Runs with MACE-MPA-0 in MACE determine at which biaxial strain in the (100) plane the density of Ni6Cu2AuSn3 (Immm) comes to 10.46 g/cm³, within 0.02 g/cm³. Runs are possible only at the following settings: -2, -1, 0, +1 and +2 %.

First run at 0 %: 10.31 g/cm³. The current value is too low. It is known that stretching a crystal usually lowers its density. The next setting is therefore −1 %, giving 10.42 g/cm³. Not far enough yet. A run further on, at −2 %, yields 10.52 g/cm³. No setting meets the tolerance. The target of 10.46 g/cm³ lies between the results for the neighbouring settings −2 % and −1 %, but neither is close enough. The closer is −1 %, with 10.42 g/cm³. A straight line between the two reaches the target at about −1.4 %.

Each run described above appears in the following table, in chronological order.

| strain (%) | density (g/cm³) |
|---|---|
| 0 | 10.31 |
| −1 | 10.42 |
| −2 | 10.52 |